Crystals of space group P4/nmm with a target Debye temperature: a computational search

The aim is to find, among 13 crystals of space group P4/nmm, a crystal whose Debye temperature equals 370 K to within 20 K. Candidates are evaluated successively by MACE-MPA-0 calculations with MACE 0.3.16. The volume per atom of each candidate, known from earlier calculations, is listed below.

| candidate | volume per atom (Å³) |
|---|---|
| NbCr2WN2 | 10.978 |
| WPO5 | 12.121 |
| ZrSiO | 13.347 |
| VNiPt | 15.118 |
| ZrSiSe | 18.566 |
| CrWN | 10.928 |
| ZrNbC2 | 12.263 |
| TlAgTe | 30.108 |
| In2SeS | 24.568 |
| TiCrN2 | 9.104 |
| ZrSiS | 16.813 |
| CdCoAs | 16.960 |
| ScInN2 | 12.282 |

Within crystals of space group P4/nmm, a larger volume per atom has mostly been found together with a lower Debye temperature in previous results, and this observation informs which candidate is examined next.

1. We begin with VNiPt, for which the Debye temperature comes out as 188 K.
2. This result is too low, so a crystal with a smaller volume per atom is chosen next: CrWN, with a volume per atom of 10.928 Å³. It gives 363 K.

With this result, the desired crystal has been found after two runs in total.